**Finding the share of Ti replaced by Hf that gives TiC (rock salt) a chosen lattice parameter a**

We want the share of Ti replaced by Hf that brings the lattice parameter a of TiC (rock salt) to 4.356 Å, to within 0.020 Å. Calculations with PBEsol in Quantum ESPRESSO are used to find it. Runs are limited to 0, 33.3, 66.7 and 100 %, and no other setting can be chosen.

At 66.7 %, the first calculation gives 4.517 Å. Since the result is too high and a single point says nothing about the direction, we add a run at 33.3 %, which gives 4.411 Å. That step helped but did not reach the target. A run further on, at 0 %, gives 4.293 Å. No available setting meets the tolerance. The neighbouring settings 0 % and 33.3 % bracket the target of 4.356 Å, yet both miss it. Of these, 33.3 % comes closest with 4.411 Å. Interpolating linearly between their results puts the target at about 18 %.